### Picking a crystal by its degree of spin polarisation near the Fermi level among crystals that contain copper

We are looking among 12 crystals that contain copper for one with a degree of spin polarisation near the Fermi level of 65 %, give or take 4 %. Each candidate is calculated separately with r2SCAN+rVV10 in VASP. We used structures already relaxed with r2SCAN and did not relax them again. The mean atomic mass of each candidate is already known and listed here.

```
candidate           mean atomic mass (u)
Al4CoCu2Pt (Cmmm)                  61.13
Al2Ni2Cu3Ag3 (Pm)                  68.56
Ti2Nb2Cu5Ag (P4mm)                 70.71
RbCuCl3 (P6_3/mmc)                 51.07
CuSnO3 (R32)                       46.05
CdCuSiGeO6 (R3)                    37.27
CuSnO3 (R-3)                       46.05
Zn2CdCuO4 (P3m1)                   46.34
BaCuO2 (Pmma)                      58.22
MgCdCu2O4 (Pm)                     40.98
Ni2CuAg (F-43m)                    72.20
Al2Ni2Cu3Pt3 (Pm)                  94.72
```

The choice follows a trend seen for crystals that contain copper. Earlier results show that a higher mean atomic mass mostly comes with a lower degree of spin polarisation near the Fermi level.

Starting with Al2Ni2Cu3Pt3, we get 27 %.

Too low. We move to a lower mean atomic mass and take Ni2CuAg, with 72.20 u, which gives 66 %.

That is close enough to 65 %. This crystal is the answer, and the search took two runs.